# Setting the share of Ti replaced by Sn to reach a chosen density in MgTi2O5 (Cmcm)

The aim is to find the share of Ti replaced by Sn that gives MgTi2O5 (Cmcm) a density of 3.78 g/cm³, to within 0.09 g/cm³. We run calculations with LDA in VASP 6.6.1 to find it. The runs are limited to 0, 25, 50, 75 and 100 %.

We start at 100 %. The result is 5.56 g/cm³. The search started at one end of the range, and the result was too high. That leaves only the settings on one side. I chose 50 % for the next run. The result was 4.71 g/cm³. The last step helped, but it was too small. The next run is at 25 %, further on. It gives 4.26 g/cm³. The direction was right, but the step was too small. A run at 0 %, further along, gives 3.77 g/cm³. This is within the tolerance of the target, so the search ends.